In this section, the strain along [111] under uniaxial stress was sought at which the volume per atom of CoSi2 (fluorite) reached 12.413 Å³ to within 0.010 Å³. The runs were made with PBEsol in VASP 6.6.1. No settings other than -3, -2, -1 and 0 % could be used for the runs.

The search began at −1 %, where the value came out at 12.440 Å³.

So far the result had been too high. It is known that stretching a crystal usually gives it more volume. The search therefore moved to −2 %, and this gave 12.384 Å³.

The results for −2 % and −1 %, two neighbouring settings, bracketed the target of 12.413 Å³ without either lying within the tolerance, so no setting was found. The closest result, 12.440 Å³, came from −1 %. A linear estimate put the crossing at about −1.5 %.